# Which biaxial strain in the (001) plane puts the density of Sr2ZnWO6 (P2_1/c) where we want it

The question is at which biaxial strain in the (001) plane the density of Sr2ZnWO6 (P2_1/c) reaches 6.61 g/cm³, within 0.01 g/cm³. I answered it with PBE calculations in Quantum ESPRESSO 7.5. The settings available are -0.75, 0, +0.75 and +1.5 %. No other values can be run.

A first calculation at 0 % comes out at 6.70 g/cm³.

At this point the result is too high. The physics helps here: stretching a crystal usually lowers its density. So +0.75 % is the sensible next step, and it returns 6.65 g/cm³.

A straight line through the last two runs reaches the target at about +1.35 %. The nearest available setting is +1.5 %, which gives 6.61 g/cm³.

That is within the tolerance, so the search stops here.